Strain along [010] under uniaxial stress required for a given minimum direct gap in LiYO2 (P2_1/c)

For LiYO2 (P2_1/c), the strain along [010] under uniaxial stress is varied until the minimum direct gap comes to 4.147 eV within 0.004 eV. Method: PBEsol, program: VASP. The available settings are limited to -3.6, -2.4, -1.2 and 0 %.

The first run is made at 0 %. Result: 4.200 eV. Since the first run, at the outermost setting, came out too high, the search is confined to the settings on one side of it. The next run, at −1.2 %, gave 4.173 eV.

The linear estimate is about −2.4 %. Nearest setting: −2.4 %. Result: 4.145 eV. This meets the target of 4.147 eV within the tolerance. No further runs were made.